Among 14 crystals of the CsCl type, one with a linear thermal expansion coefficient at 300 K of 9.4 ×10⁻⁶/K (tolerance 0.6 ×10⁻⁶/K) is sought. Each candidate is calculated in turn at the PET-OMAD-S level in UPET.

Values of bulk modulus for each candidate, from earlier calculations, are listed below.

```
candidate,bulk modulus (GPa)
MgSc,47
LiHg,38
SrCd,28
GaRh,188
ScCd,70
BePd,174
CrMo,256
BaCd,23
ScNi,111
CaCd,36
BaZn,23
MnSi,233
GaRu,206
VMo,215
```

Earlier results for crystals of the CsCl type show that those with a higher bulk modulus mostly have a smaller linear thermal expansion coefficient at 300 K. This guides the choice of candidates.

The first candidate is BaZn. Its linear thermal expansion coefficient at 300 K comes out as 22.8 ×10⁻⁶/K.

Above target. Next is BePd, with a higher bulk modulus (174 GPa). Result: 11.8 ×10⁻⁶/K.

From a straight line through the two most recent results, the target lies at a bulk modulus of about 207 GPa. The next run is therefore GaRu (bulk modulus 206 GPa), giving 10.5 ×10⁻⁶/K.

A linear estimate from the last two results gives a bulk modulus of roughly 233 GPa. The closest remaining candidate is MnSi (233 GPa), with a result of 9.5 ×10⁻⁶/K.

MnSi meets the target with 9.5 ×10⁻⁶/K, after four runs.